The aim is to find the pressure at which BaSrZrTiO6 (Pmmm) reaches a mean nearest-neighbour distance of 2.1670 Å, to within 0.0020 Å. We use PET-OMat-S calculations, run in UPET. We can only run the calculation at 0, 2, 4, 6 and 8 GPa.

At 0 GPa, the first run gives 2.1864 Å.

So far the result is too high. We know that pressure usually brings the atoms closer together, and that points the search toward 4 GPa. The run with 4 GPa gave 2.1682 Å. With that, the result is within the tolerance and the search is done.